# Minimum direct gap of Na2HgO2 (I4/mmm) as a function of strain along [100] under uniaxial stress

The aim is the strain along [100] under uniaxial stress at which Na2HgO2 (I4/mmm) has a minimum direct gap of 1.694 eV, within 0.005 eV. Runs with PBEsol+D3 in SIESTA are used to find it. The available settings are limited to -1.5, -1, -0.5 and 0 %.

A first calculation at 0 % yields 1.728 eV.

With the extreme setting, the first result was too high. The search therefore continued on the one remaining side with -0.5 %, which gave 1.697 eV.

This is within the tolerance. The search ends after two runs.